This section follows a search for the biaxial strain in the (111) plane that brings the volume per atom of AlNi (CsCl type) to 12.4 Å³, with a tolerance of 0.1 Å³, based on PBE runs in VASP. Runs are available at -1.5, -0.75, 0, +0.75 and +1.5 % and at no other settings, which means the setting in question can only be one of these.

The search begins at 0 %, where the result is 12.1 Å³. It is known that stretching a crystal usually gives it more volume. With the current value too low, this pointed the search toward +0.75 %, and the run there gave 12.2 Å³.

A linear estimate from the last two results places the target near +2.25 %. The closest setting available is +1.5 %, where the value is 12.4 Å³. That is close enough to 12.4 Å³ to fall within the tolerance, and no further runs were needed.

Each run mentioned above appears in the table that follows, listed in the sequence in which it was made.

| strain (%) | volume per atom (Å³) |
|---|---|
| 0 | 12.1 |
| 0.75 | 12.2 |
| 1.5 | 12.4 |